Target for this search: a bulk modulus of 255 GPa, within 9 GPa, among 10 crystals that contain germanium. Candidates are calculated in turn with MACE-MPA-0+D3(BJ) in MACE.

Earlier calculations already provide volume per atom for all candidates, summarised in this table.

```
candidate   structure  volume per atom (Å³)
Ga2Ge4O11         P-1                 14.78
Cd2SiGeN4         I-4                 12.49
HfSi2GeO8        P2/m                  9.34
HfIn2GeO7          Cm                 14.33
HfZnCdGeO6         R3                 11.18
GeBiTe3         P-31m                 32.37
ZrSiGePbO8        I-4                 10.81
Ge2SeS3          P3m1                 20.43
ZrSi2GeO8        P2/m                  9.49
SiGe2SnO8          P1                 15.54
```

For crystals that contain germanium, earlier results indicate that bulk modulus mostly falls where volume per atom is larger. The search uses this to pick candidates. For the first candidate, ZrSiGePbO8, the bulk modulus comes out at 183 GPa. Too low. Next is HfSi2GeO8, whose volume per atom of 9.34 Å³ is smaller, with a result of 258 GPa. With 258 GPa, HfSi2GeO8 meets the target after two runs.